**Crystals that contain barium screened by effective hole mass**

Among 14 crystals that contain barium, one with an effective hole mass of 1.07 mₑ, within 0.05 mₑ, was sought. Each candidate was calculated in turn with PBE in VASP. The minimum direct gap of each candidate was known from earlier calculations and is listed below.

```
candidate,structure,minimum direct gap (eV)
BaZrAl2O6,Imm2,3.31
BaZn4Pb7S12,Pm,1.61
Ba2TaPS6,R-3,0.73
Ba2TaBiO6,Fm-3m,2.68
BaZnPF,P4/nmm,0.44
BaAlGaTe4,I222,1.13
BaO,rock salt,2.10
BaB2C6,Amm2,0.63
Ba2TaGaO6,P4/mmm,1.79
Ba2NaTa3O10,P4/mmm,2.47
Ba2SrSn3O9,P-3m1,0.75
Ba2LaTaO6,C2/m,3.72
BaMgTe4,P2_1/c,1.14
BaLaGaO4,I4mm,3.22
```

Candidates were chosen using a trend seen in earlier results for crystals that contain barium, where a larger minimum direct gap mostly came with a larger effective hole mass. BaZrAl2O6 was taken as the first candidate. Its effective hole mass was 1.28 mₑ. The value exceeded the target, so the search moved to a smaller minimum direct gap, taking BaLaGaO4 (3.22 eV). It gave 1.61 mₑ. For BaLaGaO4, the value moved the wrong way despite the rule of thumb, which showed that the minimum direct gap was not the only factor. The search was continued. To bring the value down, a smaller minimum direct gap was needed. BaO, with a minimum direct gap of 2.10 eV, came next and gave 1.07 mₑ. This crystal satisfied the target within the tolerance, and no further candidates were checked.